The search looks for the biaxial strain in the (001) plane that brings the volume per atom of ZnCdO2 (P-4m2) to 13.91 Å³ within 0.01 Å³, using PET-MAD-S 1.6 calculations in UPET. The available settings are -2.4, -1.2, 0, +1.2 and +2.4 %. Runs at other settings are not possible.

A first run at 0 % yields 13.83 Å³. The current value is too low. Since stretching a crystal usually gives it more volume, the next run uses +1.2 %, which gives 13.88 Å³. Drawing a straight line through the last two runs puts the target at about +1.9 %. The run at +2.4 %, nearest to it, gives 13.91 Å³. With this result inside the tolerance, the search for 13.91 Å³ is complete.

Each run from this workflow appears below, in the sequence in which it was made.

```
strain (%)  volume per atom (Å³)
0                          13.83
1.2                        13.88
2.4                        13.91
```